## Finding the pressure that gives AlB2N3 (P6_3/mmc) the desired band gap

The aim here is to find the pressure at which the band gap of AlB2N3 (P6_3/mmc) reaches 2.279 eV within 0.040 eV, using PBE+D3(BJ) calculations in Quantum ESPRESSO. Runs are available at 0, 1.5, 3 and 6 GPa and at no other settings, which means the setting in question can only be one of these.

A first calculation at 0 GPa yields 2.391 eV.

The first run sat at one end of the available settings, and its value came out too high. That left settings on one side only, so the search moved to 1.5 GPa, which gave 2.189 eV. No available setting met the tolerance. The target 2.279 eV lies between the results for 0 GPa and 1.5 GPa, which are neighbours among the settings, but neither came close enough. The nearer of the two is 1.5 GPa, at 2.189 eV, and a straight line between the two results reaches the target at about 0.8 GPa.